Screening films with (110) faces for a target work function

In this exercise, we search 10 films with (110) faces for one with a work function of 4.4 eV, to within 0.1 eV. Each candidate is calculated separately with PBEsol in VASP.

The table below lists the mean nearest-neighbour distance for each candidate, taken from earlier calculations.

| candidate | crystal structure | film | mean nearest-neighbour distance (Å) |
|---|---|---|---|
| TiNbGe4(110) | F222 | 6.5 Å | 2.524 |
| WP(110) | I4_1md | 5.7 Å | 2.376 |
| NbP(110) | I4_1md | 7.0 Å | 2.448 |
| VSbSe4(110) | Imma | 7.7 Å | 2.437 |
| FeNiB(110) | Fmmm | 3.6 Å | 1.963 |
| Al4CoPtRu2(110) | P4/mmm | 8.4 Å | 2.502 |
| HfTiSi4(110) | F222 | 8.4 Å | 2.534 |
| ScZn(110) | CsCl type | 7.0 Å | 2.829 |
| La2Ni3(110) | Cmce | 4.4 Å | 2.535 |
| MnFe2Co(110) | P4mm | 7.9 Å | 2.371 |

Earlier results tell us something useful here: among films with (110) faces, the work function is mostly smaller when the mean nearest-neighbour distance is larger. The choice of candidates follows this trend.

1. We start with Al4CoPtRu2(110). Its work function is 4.9 eV.
2. That is too high, so the next candidate should have a larger mean nearest-neighbour distance: La2Ni3(110), with 2.535 Å. It gives 2.6 eV.
3. The result is below the target. We therefore pick a crystal with a smaller mean nearest-neighbour distance, TiNbGe4(110) (2.524 Å), and get 4.4 eV.

We are within the tolerance now, so the search stops here with this crystal after three runs.